# Setting the maximum atomic spin moment of VO2 (rutile) by varying the strain along [001] under uniaxial stress

Sought: the strain along [001] under uniaxial stress that brings the maximum atomic spin moment of VO2 (rutile) to 0.915 μB, within 0.006 μB. Each run uses PBEsol in FLEUR. Before these calculations, all structures had been relaxed with PBE. The available settings are -3.6, -2.4, -1.2 and 0 %. No other setting can be run.

A first run at -2.4 % yields 0.868 μB. Since the result is too low and a single run says nothing about direction, 0 % is tried next. The result is 0.914 μB. Since the result is within the tolerance, the search ends.